# The band gap of Sc3Ga2InN6 (P3m1) as a function of biaxial strain in the (0001) plane

At which biaxial strain in the (0001) plane does the band gap of Sc3Ga2InN6 (P3m1) reach 1.15 eV, within 0.02 eV? We answered this with calculations using r2SCAN in the unnamed plane-wave code. The available runs are restricted to -3.6, -2.4, -1.2 and 0 %, and intermediate settings were not computed.

The search began at 0 %, where the value is 1.48 eV. With the first run at an extreme setting giving too high a value, there was only one way to go, and -1.2 % was run next, giving 1.43 eV. That step went the right way but not far enough, so we moved further to -2.4 %, which gives 1.30 eV. A straight line through the last two runs reaches the target at about -3.8 %. The nearest available setting is -3.6 %, which gives 1.14 eV. This lies within the tolerance around the target of 1.15 eV, so the search ends after four runs.